This section determines the pressure that brings the density of Ba2ZrTiO6 (Fm-3m) to 6.70 g/cm³, to within 0.03 g/cm³, using PBE as implemented in VASP. Calculations are available only at the settings 0, 5, 10 and 20 GPa.

A first calculation at 0 GPa gives a value of 6.05 g/cm³. The value so far is too low. Since pressure raises the density, the next run used 10 GPa, which gave 6.40 g/cm³. The last two results, joined by a straight line, point to about 18.6 GPa. Since the nearest available setting is 20 GPa, the next run is made there. It gives 6.70 g/cm³. The result falls within the tolerance, which ends the search after three runs.